## Locating a prescribed transverse speed of sound within crystals of space group P-1

This search runs through 13 crystals of space group P-1 one at a time, calculating the transverse speed of sound with PBEsol in VASP, until one gives 5.252 km/s within 0.100 km/s.

Previous calculations provide the following volume per atom for the candidates.

```
candidate  volume per atom (Å³)
TiSi2GeO8                   8.9
Si2GeSnO8                   9.2
TiSiSn2O8                  10.6
K2AgAuO4                   15.5
HfSi2GeO8                   9.3
SrCaMg2O8                  11.5
SiGe2SnO8                   9.7
ScTaO4                     10.8
HfTiSn2O8                  11.8
PdPtAs4                    19.5
ZrSi2GeO8                   9.4
Ti2GeSnO8                  10.6
CsKTl2O2                   25.7
```

The choice of the next candidate follows a trend from earlier results for crystals of space group P-1: where the volume per atom is larger, the transverse speed of sound is mostly lower.

First, TiSi2GeO8 is calculated. Result: 5.706 km/s.

Since the value is above the target, the search moves to a larger volume per atom. TiSiSn2O8, at 10.6 Å³, yields 4.425 km/s.

Fitting a straight line to the last two points places the target near a volume per atom of 9.5 Å³. ZrSi2GeO8, with 9.4 Å³, is nearest among those left and yields 5.184 km/s.

With this result inside the tolerance, the crystal is identified and the search is complete after three runs.